It is to be determined at which share of In replaced by Ti the density of In2O3 (R-3c) reaches 6.9 g/cm³, within 0.1 g/cm³. This is answered by calculations with SevenNet-0 in SevenNet. Only the settings 0, 25, 50, 75 and 100 % are available for runs.

The first run is made at 50 % and gives 5.9 g/cm³. The result is too low, and one run does not show which way the setting should be changed. A second run is therefore made at 25 %, giving 6.4 g/cm³.

To continue the change that moved the value toward the target, the next run is placed at 0 %. The result is 6.9 g/cm³. The target is thereby met within the tolerance, so no further runs are made.